## Cu2WS4 (P-42m): choosing the biaxial strain in the (001) plane to reach a given strain normal to the plane

This section determines the biaxial strain in the (001) plane at which Cu2WS4 (P-42m) has a strain normal to the plane of -0.871 %, to within 0.200 %, using rev-vdW-DF2 calculations in CP2K 2026.2. Only a fixed set of settings could be run, namely -3, -1.5, +1.5 and +3 %.

My first calculation was made at -1.5 % and gave 0.922 %. The last result was too high, and because a crystal that is stretched in a plane usually gets thinner across it, the following run used +3 %. It returned -1.869 %. A linear estimate from the last two results puts the target near +1.4 %. I used the closest available setting, +1.5 %, which gave -1.004 %. This is within the tolerance, so the search ended there after three runs.